### Finding the right share of K replaced by Rb for a target Debye temperature in KH (rock salt)

Using PBEsol in VASP 6.6.1, I looked for the share of K replaced by Rb at which the Debye temperature of KH (rock salt) equals 315.28 K to within 6.00 K. The settings available to me were limited to 0, 25, 50, 75 and 100 %.

At 50 %, the result is 243.57 K. The value is below the target. With only one point I cannot yet tell the direction, so my second run is at 25 %, giving 274.42 K. The direction was right, the distance too short. At 0 %, further on, I get 318.09 K. This falls within the tolerance, and I stopped there.